Finding the pressure that gives ZrGeO4 (I4_1/a) a chosen linear thermal expansion coefficient at 300 K

The question is which pressure gives ZrGeO4 (I4_1/a) a linear thermal expansion coefficient at 300 K of 2.7 ×10⁻⁶/K, with a tolerance of 0.1 ×10⁻⁶/K. Runs with PBEsol in VASP settle it. The setting must come from the list 0, 5, 10 and 15 GPa, as these are the only values at which a run is possible.

The search opens with a run at 0 GPa. It yields 4.4 ×10⁻⁶/K. With the first run at the outermost setting and its value too high, all remaining settings lie on a single side. The calculation therefore continues with 10 GPa, which yields 3.2 ×10⁻⁶/K. A straight line through the last two runs reaches the target at about 14.2 GPa. The nearest available setting is 15 GPa, and it gives 2.7 ×10⁻⁶/K. The value falls within the tolerance, which concludes the search.